Using r2SCAN in VASP, candidates among 9 xenon interstitials are calculated one by one until one has a defect formation energy within 0.200 eV of 6.068 eV.

Known maximum shifts of a host atom of the candidates, from earlier calculations, are listed below.

| candidate | crystal structure | defect | max. shift of a host atom (Å) |
|---|---|---|---|
| Si7Ge | P3m1 | Xe interstitial, cell of 33 atoms | 1.59 |
| CdO | wurtzite | Xe interstitial, cell of 37 atoms | 1.59 |
| ScAl2GaSe6 | R3 | Xe interstitial, cell of 41 atoms | 2.97 |
| Si3Sn3N8 | Pm | Xe interstitial, cell of 29 atoms | 0.39 |
| Ag3AsO4 | P-43n | Xe interstitial, cell of 33 atoms | 1.00 |
| Y5Ge3 | P6_3/mcm | Xe interstitial, cell of 33 atoms | 0.35 |
| Si13Sn | R3 | Xe interstitial, cell of 43 atoms | 1.58 |
| NaYbS2 | R-3m | Xe interstitial, cell of 29 atoms | 2.20 |
| HfTi3O8 | C222 | Xe interstitial, cell of 37 atoms | 1.49 |

Guide for the choice: in earlier results for xenon interstitials, the defect formation energy is mostly higher where the maximum shift of a host atom is larger.

1. The search begins with the Xe interstitial in CdO, which gives 4.261 eV.
2. That is too low, so a crystal with a larger maximum shift of a host atom comes next: the Xe interstitial in NaYbS2, with a maximum shift of a host atom of 2.20 Å. It gives 5.965 eV.

Here the crystal meets the target of 6.068 eV, and no further candidates need checking.